## Finding the biaxial strain in the (001) plane that gives GaInTeS (Pm) the minimum direct gap we want

For GaInTeS (Pm), we look for the biaxial strain in the (001) plane that brings the minimum direct gap to 1.120 eV, within 0.007 eV. Each run uses AM05 in VASP 6.6.1. We can only run calculations at 0, +0.8, +1.6 and +2.4 %, so those are the settings we have to work with.

We start at +0.8 % and get 1.155 eV. That is too high, and one run doesn't tell us which way to go, so we try 0 % next, which gives 1.210 eV.

The linear estimate from the last two runs puts the target at about +1.31 %. So we go to +1.6 %, the nearest setting we have, which gives 1.122 eV. That is within the tolerance, so we stop here after three runs.